Finding the strain along [110] under uniaxial stress at which CdO (rock salt) reaches a given volume per atom

The question is at which strain along [110] under uniaxial stress the volume per atom of CdO (rock salt) reaches 13.21 Å³, within 0.01 Å³. I answered it with PBEsol calculations in CP2K 2026.2. The available settings for runs are -0.8, 0, +0.8 and +1.6 %, and no others.

Starting at +0.8 % gives 13.18 Å³. The value so far is too low. Since stretching a crystal usually gives it more volume, the next run was +1.6 %, which gave 13.21 Å³. This meets the target of 13.21 Å³ within the tolerance, and the search stops after two runs.